Which of 11 crystals that contain palladium has a mean nearest-neighbour distance of 2.3769 Å, within 0.0200 Å? We calculate the mean nearest-neighbour distance for one candidate at a time, using LDA in VASP 6.6.1. The table below gives the known mean atomic mass of every candidate.

| candidate | mean atomic mass (u) |
|---|---|
| NiPdSi2 (P4mm) | 55.32 |
| Ni2PdPtO4 (C2/m) | 60.36 |
| InPd6Pb (P4/mmm) | 120.07 |
| Pd2Ge (P6_3/mmc) | 95.16 |
| PdPtSe2 (R3m) | 114.86 |
| Fe2Co2Pd (I4mm) | 67.20 |
| Au2PdSn2Sb (P-4m2) | 143.26 |
| NiPdRuSi6 (P3m1) | 48.30 |
| AuPd3 (Pmm2) | 129.06 |
| FePd (P4/mmm) | 81.13 |
| Fe4CoNiPd2 (R3m) | 69.23 |

Among crystals that contain palladium, a higher mean atomic mass mostly goes with a larger mean nearest-neighbour distance. This is known from earlier results. It guided my choice.

For Ni2PdPtO4, the first candidate, we get 1.9174 Å. Since the result is too low, we look for a higher mean atomic mass. PdPtSe2 has 114.86 u. Its result is 2.4219 Å. This is too high. So we pick a crystal with a lower mean atomic mass: Pd2Ge, with 95.16 u. It gives 2.5509 Å. The result for Pd2Ge moved away from the target. This goes against the rule of thumb. So mean atomic mass is not all that counts. We continue the search. Since the result is too high, we look for a lower mean atomic mass. Fe4CoNiPd2 has 69.23 u. Its result is 2.3748 Å. Fe4CoNiPd2 gives 2.3748 Å, which is close enough to 2.3769 Å. The search is finished after four runs.